**Crystals that contain gallium screened by volume per atom**

The aim was to find which of 13 crystals that contain gallium had a volume per atom of 17.7 Å³, within 0.6 Å³. The volume per atom was calculated for one candidate at a time with optB86b-vdW in VASP. The mean atomic mass of every candidate was already known and is listed below.

| candidate | structure | mean atomic mass (u) |
|---|---|---|
| Ga2Cd3Pt3 | Pmm2 | 132.7 |
| GaIn2Sb2As | P3m1 | 103.0 |
| GaInTeSe | P-3m1 | 97.8 |
| CsGaCl3 | cubic perovskite | 61.8 |
| AlGaCo | half-Heusler | 51.9 |
| Ti2GaC | R-3m | 44.4 |
| Ga4Te2SeS | P3m1 | 80.6 |
| GaAg3 | P-3m1 | 98.3 |
| Li2Ga2SiGe | P-4m2 | 42.3 |
| GaPb | CsCl type | 138.5 |
| GaIn3 | Cmmm | 103.5 |
| LiGa | Fd-3m | 38.3 |
| AgGaS2 | P3m1 | 60.4 |

Earlier results for crystals that contain gallium showed that those with a higher mean atomic mass mostly had a larger volume per atom. This guided the choice of candidates.

First, GaIn2Sb2As was calculated, giving 31.3 Å³. Since the value was too high, Li2Ga2SiGe was calculated next, as its mean atomic mass of 42.3 u was lower. The result was 17.4 Å³. The value was within the tolerance, so this crystal was taken as the result of the search.